## Picking a crystal with a set mean nearest-neighbour distance from crystals that contain copper

Calculations with PBE, run in Quantum ESPRESSO 7.5, are made one candidate at a time to find which of 8 crystals that contain copper reaches a mean nearest-neighbour distance of 2.499 Å, within 0.007 Å. Each candidate is listed here with its mean atomic mass, which needs no new calculation.

\begin{tabular}{lr}
\hline
candidate & mean atomic mass (u) \\
\hline
Cu3Br4F2 (I4/mmm) & 61 \\
AlCoCu (P3m1) & 50 \\
CoNiCu2 (Cmmm) & 61 \\
CuBiCl4 (Cmmm) & 69 \\
Ni2CuGe2 (Pmma) & 65 \\
CuAuSn2 (Pnnm) & 124 \\
CoCu6Pt (P-6m2) & 79 \\
Al3Cu2 (P-3m1) & 42 \\
\hline
\end{tabular}

Among crystals that contain copper, a higher mean atomic mass mostly goes with a larger mean nearest-neighbour distance, according to earlier results. The search uses this to choose the next candidate.

We start with CuBiCl4, which gives 2.625 Å. Too high. A lower mean atomic mass should help, so AlCoCu (50 u) comes next and yields 2.500 Å. This is the crystal that was sought, and no further candidates need to be checked.